**Searching crystals that contain gold for a target density of states near the Fermi level**

This section identifies which of 9 crystals that contain gold has a density of states near the Fermi level of 0.25 states/eV per atom, within 0.01 states/eV per atom. We calculated candidates one by one with PBE+D3(BJ) in GPAW 26.7.0. Before these calculations, the structures were relaxed with PBE.

The table gives the mean atomic mass, known beforehand for all candidates.

```
candidate	structure	mean atomic mass (u)
Ga2Au	antifluorite	112
InAu2	Amm2	170
CuAuSn	I4/mmm	126
InCuAu	Cmcm	125
Au5Sb	R32	184
Au5Sn	R32	184
Au2Bi	cubic Laves	201
Au5Bi	R32	199
LaAu3	P4/mmm	182
```

Among crystals that contain gold, a higher mean atomic mass mostly goes with a lower density of states near the Fermi level, according to earlier results. This trend guided the search.

The first calculation, for Au5Sn, gives 0.29 states/eV per atom.

The result exceeds the target. Au2Bi, with its higher mean atomic mass of 201 u, gives 0.23 states/eV per atom.

The linear estimate for the mean atomic mass is 195 u. Among those left, Au5Bi is closest, at 199 u. Its value is 0.25 states/eV per atom.

It is therefore the crystal we were looking for. The search took three runs.